Searching crystals that contain aluminium for a given longitudinal speed of sound

Problem: find a crystal among 12 crystals that contain aluminium with a longitudinal speed of sound of 8.29 km/s, within 0.20 km/s. Method: calculate the longitudinal speed of sound with r2SCAN in the unnamed plane-wave code, candidate by candidate.

We already know the mean atomic mass of each candidate. The values are these:

```
candidate,structure,mean atomic mass (u)
MnAl2Si,P6_3/mmc,34.2
AlGa2In3As6,P31m,80.0
ZnAlGaSiAs4,I-4,61.2
YScAlN3,P3m1,33.8
Al3PN2,P3m1,23.3
Al3Ga2InAs6,P31m,65.4
AlPd,R-3m,66.7
InAlN2,P-4m2,42.5
AlCdBiTe,R3m,119.0
Al2AsP,Pmn2_1,40.0
AlIn3P3N,P3m1,59.8
ScAl2InN4,Pmmm,33.7
```

For crystals that contain aluminium, earlier results show that mean atomic mass and longitudinal speed of sound mostly move in opposite directions: a higher mean atomic mass usually means a lower longitudinal speed of sound. The choice follows from this.

The first candidate is Al2AsP, with a longitudinal speed of sound of 6.94 km/s. Since the value is too low, we choose Al3PN2, whose mean atomic mass is lower, at 23.3 u. Its result is 9.01 km/s. A straight line through the last two results puts the target at a mean atomic mass of about 29.1 u. Among the remaining candidates, ScAl2InN4 comes nearest, with 33.7 u, and gives 8.96 km/s. The value exceeds the target, which points to a crystal with a higher mean atomic mass. MnAl2Si has 34.2 u, and its calculation gives 8.16 km/s. No further crystals need to be checked, since this one is within the tolerance of the target.